Search among point defects in crystals that contain tungsten for a target substitution energy

Among 12 point defects in crystals that contain tungsten, a substitution energy of 1.581 eV (tolerance 0.080 eV) is sought. Each candidate is calculated in turn with MACE-MPA-0+D3(BJ) using MACE. From earlier calculations, the distance to the site's neighbours values are as follows.

```
candidate   crystal structure                             defect  mean distance to neighbours (Å)
W3MoTe4Se4               P3m1         Br-doped, cell of 36 atoms                           2.6637
W2TeSe3                  P3m1          P-doped, cell of 24 atoms                           2.4162
W2Mo2Se5S3               P3m1          V-doped, cell of 36 atoms                           2.4218
W3MoSe8                 P-6m2          S-doped, cell of 36 atoms                           2.4330
W3MoSe5S3                P3m1         Cl-doped, cell of 36 atoms                           2.5238
WMoTe2S2                 P3m1         As-doped, cell of 24 atoms                           2.5816
WSeS                     P3m1         Cl-doped, cell of 36 atoms                           2.5021
WTeSe                       –  In-doped, sheet, cell of 36 atoms                           2.8846
W4Te3S5                    Cm         Ta-doped, cell of 24 atoms                           2.5035
W2Mo2SeS7                P3m1         Bi-doped, cell of 48 atoms                           2.8585
WMoS4                   P-6m2         Cl-doped, cell of 24 atoms                           2.4867
W2Te2SeS                 P3m1         As-doped, cell of 24 atoms                           2.5292
```

Among point defects in crystals that contain tungsten, a larger distance to the site's neighbours mostly goes with a higher substitution energy, according to earlier results. The search uses this.

For Cl-doped WMoS4, the first candidate, the substitution energy comes out as 0.611 eV.

The value is below the target, so Br-doped W3MoTe4Se4 comes next. Its distance to the site's neighbours, 2.6637 Å, is larger, and its result is 0.623 eV.

Since the value is below the target, a candidate with a larger distance to the site's neighbours follows: Bi-doped W2Mo2SeS7, at 2.8585 Å. Result: 1.610 eV.

It matches the target of 1.581 eV. Search complete after three runs.